The aim is to find the pressure at which the shear modulus of BaSnO3 (cubic perovskite) reaches 120.0 GPa, within 2.0 GPa. Calculations with PBE in VASP are used to answer this. Calculations are available only at the settings 0, 5, 10 and 20 GPa.

Starting at 0 GPa, the calculation produces 90.2 GPa. The result of the first run, made at an end of the range, is too low. Only settings on one side are left, and 5 GPa comes next, giving 98.7 GPa. A linear estimate from the last two results places the target near 17.5 GPa. The closest setting that can be used is 20 GPa, and it yields 120.2 GPa. That result is within the tolerance, and the search is complete after three runs.